### Tuning the band gap of LaYO3 (C2/m) by biaxial strain in the (001) plane

The goal is a band gap of 3.844 eV for LaYO3 (C2/m), within 0.006 eV. The setting varied is the biaxial strain in the (001) plane. Calculations use PW91 in SIESTA. The crystal structures were relaxed beforehand with r2SCAN. Runs are possible only at the following settings: -3, -2, -1 and 0 %.

A first calculation is made at 0 %. It returns 3.922 eV.

An extreme setting was used first. Its result is too high. This leaves the settings on one side only. The workflow selects -2 % from them and obtains 3.846 eV.

This meets the tolerance. The workflow ends the search.